Among 10 tungsten-doped crystals, I am looking for one with a substitution energy of 3.35 eV, within 0.06 eV. I calculate the substitution energy one candidate at a time with PBE in GPAW.

For each candidate, the change in volume per atom from earlier calculations is listed below.

| candidate | crystal structure | defect | change in volume (%) |
|---|---|---|---|
| Li2TaNbS6 | Pmc2_1 | W-doped, cell of 40 atoms | -0.896 |
| MoSiGe | I4mm | W-doped, cell of 27 atoms | 0.075 |
| MoGe2 | I4/mmm | W-doped, cell of 27 atoms | 0.057 |
| VGaC2 | R3m | W-doped, cell of 28 atoms | 0.989 |
| Nb3Ga | Pm-3n | W-doped, cell of 32 atoms | -0.449 |
| NbFeSb | half-Heusler | W-doped, cell of 24 atoms | -0.388 |
| Hf7TiC4N4 | Pmm2 | W-doped, cell of 32 atoms | -1.125 |
| Ta2NbGe6 | C222 | W-doped, cell of 36 atoms | -0.491 |
| TaNbCo6 | P4/mmm | W-doped, cell of 32 atoms | -0.467 |
| TaNb2C3 | P-3m1 | W-doped, cell of 24 atoms | -0.632 |

Earlier results for tungsten-doped crystals indicate that the substitution energy tends to be lower when the change in volume per atom is larger, so I chose candidates with this in mind.

The first calculation, for W-doped VGaC2, gives 0.19 eV.

Since the result is too low, I moved to W-doped Li2TaNbS6, whose change in volume per atom is smaller at -0.896 %. The result is 1.79 eV.

The value is below the target. I therefore chose W-doped Hf7TiC4N4, with its smaller change in volume per atom of -1.125 %, and got 3.38 eV.

This is the crystal I was looking for, so the search ends after three runs.